The question is at which share of Ge replaced by Hf the volume per atom of SiGe5N8 (R-3m) reaches 11.130 Å³, within 0.100 Å³. Calculations with SevenNet-l3i5 in SevenNet answer it. Calculations are available only at 0, 40, 60, 80 and 100 %.

At 80 %, the first run gives 12.017 Å³. The first value lies above the target. One run cannot tell which way to move. A second run at 60 % gives 11.578 Å³. A linear estimate from the last two runs puts the target near 40 %. The closest setting that can be used is 40 %. The run there gives 11.159 Å³. The result lies within the tolerance. The search took three runs in total.